The aim is to find which of 11 films with (110) faces has an ionisation energy of 8.3 eV, within 0.2 eV. The ionisation energy is calculated for one candidate at a time, with HSE06@PBE in GPAW. The geometries used here come from an earlier relaxation with r2SCAN. Earlier calculations provide the band gap of the candidates. The following table summarises them.

| candidate | crystal structure | film | band gap (eV) |
|---|---|---|---|
| K2NaAlF6(110) | Fm-3m | 5.7 Å | 7.42 |
| Ba2MgSO6(110) | Fm-3m | 11.0 Å | 3.00 |
| Cs2SnCl6(110) | Fm-3m | 7.3 Å | 4.33 |
| Cs2SiF6(110) | Fm-3m | 12.5 Å | 8.47 |
| SrCaTe2(110) | P4/mmm | 9.7 Å | 2.74 |
| C(110) | diamond | 13.8 Å, H-capped | 2.72 |
| Cs2PtBr6(110) | Fm-3m | 3.8 Å | 2.93 |
| Ga2InP3(110) | Cmc2_1 | 11.6 Å | 2.24 |
| SrMgSe2(110) | P4/mmm | 5.9 Å | 2.34 |
| CaC2(110) | I4/mmm | 10.8 Å | 2.81 |
| LiF(110) | rock salt | 4.3 Å | 7.65 |

Within films with (110) faces, earlier results show a trend. Those whose band gap is larger mostly have an ionisation energy that is higher. This trend guides which candidate is taken next.

The search starts with CaC2(110), which gives 5.8 eV. Since the result is too low, K2NaAlF6(110) is chosen next for its larger band gap of 7.42 eV. It yields 9.1 eV. Since the result lies above the target, a crystal with a smaller band gap is taken next: Ba2MgSO6(110), at 3.00 eV, which gives 6.2 eV. A result that is too low calls for a larger band gap. The candidate Cs2SnCl6(110) has 4.33 eV. It yields 8.2 eV. With this result, the target of 8.3 eV is met within the tolerance. The crystal sought has thus been found.